# Screening crystals that contain zinc by effective electron mass

I am looking for a crystal among 14 crystals that contain zinc whose effective electron mass is 0.136 mₑ, within 0.010 mₑ. Each candidate is calculated in turn with PW91 in SIESTA 5.4.2. Earlier calculations provide the minimum direct gap for all candidates, listed here.

```
candidate   structure  minimum direct gap (eV)
MgZn4S5           R3m                    2.267
Mg2Zn2CdO5        R3m                    0.865
LaZnPO         P4/nmm                    0.698
ScZnTlO4          R3m                    1.041
Zn4HgS5           R3m                    0.923
MgZnIn4O8       F-43m                    1.411
Zn3CdO4            Cm                    0.446
Zn6SeS5          P3m1                    1.742
MgZn2O3        P6_3mc                    1.492
MgZn3Cd2O6         Cm                    0.683
ScZnAlO4          R3m                    3.312
LiZnAlF6         P312                    5.966
KNaZn2F6        Fm-3m                    3.867
ZnAlTlO4          R3m                    0.930
```

For crystals that contain zinc, those whose minimum direct gap is larger have mostly had an effective electron mass that is larger as well, according to earlier results. That guides which candidate comes next. First candidate: ZnAlTlO4, with an effective electron mass of 0.201 mₑ. Too high, so I pick Zn3CdO4, whose minimum direct gap is smaller at 0.446 eV. Its result is 0.098 mₑ. The last two results, on a straight line, call for a minimum direct gap near 0.625 eV. MgZn3Cd2O6 comes closest with 0.683 eV and gives 0.138 mₑ. That matches the target of 0.136 mₑ, and the search stops after three runs.